I look for the biaxial strain in the (110) plane at which the band gap of PbTiO3 (I4/m) comes to 2.21 eV, within 0.01 eV, using PBEsol in SIESTA. My calculations cover -1, 0, +1 and +2 % and nothing else.

At +1 %, the first result is 2.14 eV.

That is too low, and from one run I cannot tell which way to go, so I make a second run at −1 %. It gives 2.21 eV.

That is close enough to the target of 2.21 eV, and the search ends here.